**Picking one of the crystals of space group P-6m2 by its shear modulus**

The target was a shear modulus of 152.49 GPa, within 6.00 GPa, and the candidates were 9 crystals of space group P-6m2. I calculated them one at a time with PET-OMat-S in UPET 0.3.1.

I started from the volume per atom values that earlier calculations had produced for the candidates:

| candidate | volume per atom (Å³) |
|---|---|
| Cr2WN3 | 9.019 |
| CoNiRu2 | 12.364 |
| FeCo2Ni | 10.780 |
| Ta2W3CN4 | 10.716 |
| Rb4CuPBr3 | 42.123 |
| ZrVN2 | 10.309 |
| CrFeB4 | 7.856 |
| LaLuO3 | 20.011 |
| Sr7Mg | 50.003 |

Earlier results for crystals of space group P-6m2 showed that those with a larger volume per atom mostly had a lower shear modulus, so I used that to guide the choice. First I calculated CoNiRu2. Its shear modulus was 114.93 GPa. Too low, so I moved to a smaller volume per atom and tried CrFeB4, whose volume per atom is 7.856 Å³. The result was 196.72 GPa. A straight line through the last two results put the target at a volume per atom of about 10.294 Å³. Of the crystals left, ZrVN2 came nearest (10.309 Å³), and it gave 112.95 GPa. The result fell short, so the next pick was Cr2WN3, which has a smaller volume per atom (9.019 Å³). That gave 155.79 GPa. With this crystal inside the tolerance, the search was complete after four runs.